The question here is which of 8 crystals that contain tin has a band gap of 1.75 eV, within 0.06 eV. The band gap is calculated with LDA in GPAW 26.7.0, for one candidate at a time. Previous calculations have already established the volume per atom of the candidates, and these values are listed here.

```
candidate         structure  volume per atom (Å³)
HgSnS2               P4/mmm                 21.14
TiSnO4                 Cmmm                 10.94
KSnP                 P6_3mc                 27.54
MgSn                   R-3m                 22.75
MgSnPbS3               P3m1                 21.70
BaSnO3     cubic perovskite                 13.58
SnPbTeS                Pmm2                 28.82
GeSnO4               I4_1/a                 10.08
```

Earlier results for crystals that contain tin show that those with a larger volume per atom mostly have a smaller band gap. This guides the choice among the candidates. A first calculation, for MgSn, gives 0.00 eV. Since the result falls short of the target, we turn to a smaller volume per atom and take TiSnO4, with 10.94 Å³, which gives 1.78 eV. The value lies within the tolerance, so this is the crystal the search was meant to find.